The task is to find the biaxial strain in the (001) plane at which the volume per atom of AlGaInP3 (Imm2) reaches 23.42 Å³, to within 0.04 Å³. Calculations with GFN1-xTB in tblite are used to answer it. Runs are limited to -1.5, 0, +1.5 and +3 %, and no intermediate settings are available.

At 0 % the result is 23.14 Å³.

Because stretching a crystal usually gives it more volume, a value that is too low points towards +1.5 %. That setting is run next and yields 23.43 Å³. The result is within tolerance of the target of 23.42 Å³, and the search closes here.